The goal is a formation energy of -0.60 eV/atom, within 0.05 eV/atom. We test 15 crystals that contain indium one by one, using PET-OMAD-S+D3(BJ) in UPET.

Earlier calculations provide the following values of volume per atom.

```
candidate           volume per atom (Å³)
AlGaIn2N4 (R3m)                     12.9
AlGa3InN5 (Cm)                      10.2
ScGa2In3N6 (C2/m)                   11.1
Al2InSb2As (I-4m2)                  27.6
GaInP2 (P3m1)                       22.1
YScInN3 (P3m1)                      12.3
Sc2AlInN4 (P4mm)                    10.7
YSc2InN4 (C2/m)                     12.0
InAlN2 (P-6m2)                      12.3
Al3Ga2InAs3P3 (Cm)                  21.7
InAlN2 (R-3m)                       10.1
AlIn2As3 (C222)                     25.5
ScGa2In3N6 (Cm)                     13.6
Ga3InAs4 (P3m1)                     23.3
AlIn2N3 (Cmc2_1)                    13.3
```

This trend holds for crystals that contain indium in earlier results: a larger volume per atom mostly means a higher formation energy. It guides the next choice.

A first calculation, for ScGa2In3N6 (Cm), gives -0.52 eV/atom.

Too high, so a crystal with a smaller volume per atom is tried: YScInN3, at 12.3 Å³, which gives -1.37 eV/atom.

A straight line through the last two results puts the target at a volume per atom of about 13.5 Å³. Of the remaining candidates, AlIn2N3 comes nearest, at 13.3 Å³. It gives -0.56 eV/atom.

It meets the target within the tolerance. The search ends after three runs.